This section determines the strain along [001] under uniaxial stress that brings the mean nearest-neighbour distance of YScTaNbO8 (P2) to 1.9524 Å within 0.0006 Å. The calculations use PBEsol in VASP 6.6.1. The calculations cover only the settings -3.6, -2.4, -1.2 and 0 %.

The first run, at 0 %, gives 1.9572 Å. So far the value is too high. Given that stretching a crystal usually moves its atoms apart, the search turns to -1.2 %, where the calculation yields 1.9542 Å. A straight line through the last two runs reaches the target at about -1.9 %. The nearest available setting is -2.4 %, and it gives 1.9513 Å. The target 1.9524 Å falls between the results for -2.4 % and -1.2 %, which neighbour each other among the settings. Since neither result lies within the tolerance, the search ends with -2.4 % as the closest setting, at 1.9513 Å. A straight line between the two results reaches the target near -1.9 %.

All runs from the preceding discussion appear in the table below in the order of their execution.

<table>
<tr><th>strain (%)</th><th>mean nearest-neighbour distance (Å)</th></tr>
<tr><td>0</td><td>1.9572</td></tr>
<tr><td>-1.2</td><td>1.9542</td></tr>
<tr><td>-2.4</td><td>1.9513</td></tr>
</table>